Calculations with Tersoff in LAMMPS determine the strain along [11-20] under uniaxial stress at which GaN (wurtzite) has a density of 6.04 g/cm³, to within 0.01 g/cm³. Runs are available only at -1.2, 0, +1.2 and +2.4 %.

Starting at 0 %, the calculation gives 6.11 g/cm³. The value is too high. Since stretching a crystal usually lowers its density, the next setting is +1.2 %, which gives 6.08 g/cm³.

By a linear estimate the target lies at about +2.8 %. The next run is at the nearest available setting, +2.4 %: 6.05 g/cm³. This is within tolerance. The search ends.

All runs described above are listed below in the order performed.

```
strain (%)  density (g/cm³)
0                      6.11
1.2                    6.08
2.4                    6.05
```